Which pressure gives Ti (bcc) a density of 5.2 g/cm³, within 0.1 g/cm³, is determined here by calculations with EAM in LAMMPS. Runs could be performed at 0, 5, 10 and 20 GPa and at no other settings.

The first run, at 0 GPa, gives 4.7 g/cm³. The value so far was too low. Since pressure raises the density, the next run moved to 10 GPa, which gave 5.0 g/cm³. Drawing a straight line through the last two results puts the target near 16.7 GPa, so the next run is at 20 GPa, the closest setting available. It gives 5.2 g/cm³. That result is within the tolerance, and no further runs were needed.

For reference, the following table gathers every run described above in the sequence in which it was made.

| pressure (GPa) | density (g/cm³) |
|---|---|
| 0 | 4.7 |
| 10 | 5.0 |
| 20 | 5.2 |